## Which of the crystals that contain zinc has the wanted maximum zone-centre phonon frequency without LO shift

I want to find, among 13 crystals that contain zinc, one with a maximum zone-centre phonon frequency without LO shift of 370 cm⁻¹ within 20 cm⁻¹. Each candidate is calculated separately with SevenNet-l3i5+D3(BJ) in SevenNet 0.13.0.

For each candidate I already know the bulk modulus from earlier calculations:

```
candidate           bulk modulus (GPa)
Zn2PI (R3m)                         41
Mg4ZnO5 (R-3m)                     154
HfZn2SnO6 (R3)                     172
ZnSn5O6 (Pm)                        33
ZnSnSe2 (R3m)                       31
ZrZnO3 (R3c)                       158
Zn3HgTe4 (P3m1)                     46
MgZn3CdO5 (R3m)                    127
Zn4SiSnO8 (I-4)                    109
Zn5TeSe2S2 (I-4m2)                  68
ZnSnO3 (R3m)                       152
ZnHgSe2 (P6_3mc)                    52
ZnS (P6_3mc)                        76
```

In earlier results for crystals that contain zinc, the maximum zone-centre phonon frequency without LO shift is mostly higher when the bulk modulus is higher. This tells me which candidate to try.

First I calculate Zn3HgTe4: 181 cm⁻¹. Too low. I move to a higher bulk modulus and choose Zn4SiSnO8 (109 GPa), which gives 836 cm⁻¹. I draw a straight line through the last two results. It meets the target at a bulk modulus near 64 GPa, so I take Zn5TeSe2S2, with 68 GPa, and get 296 cm⁻¹. A straight line through the last two results puts the target at a bulk modulus of about 74 GPa. Of the crystals left, ZnS comes nearest (76 GPa), and it gives 328 cm⁻¹. Answer: no match found. Going by the results so far and the rule I followed, the bulk modulus of the wanted crystal should lie between 76 GPa and 109 GPa. No untried candidate falls in this interval. The nearest value came from ZnS, with 328 cm⁻¹.